The question addressed here is what strain along [100] under uniaxial stress gives MgSiO3 (P2_1/c) a band gap of 4.543 eV, to within 0.010 eV. Each step is a calculation with PBEsol, carried out in VASP. The available settings are limited to 0, +1.2, +2.4 and +3.6 %.

The search begins at +1.2 %, which yields 4.612 eV. Being too high, the first result leaves the direction open. A second run at 0 % returns 4.669 eV. On a straight-line estimate the target falls at about +2.7 %, so the next run is at the nearest setting, +2.4 %. It gives 4.549 eV. The value is accepted, being within the tolerance, and the search ends.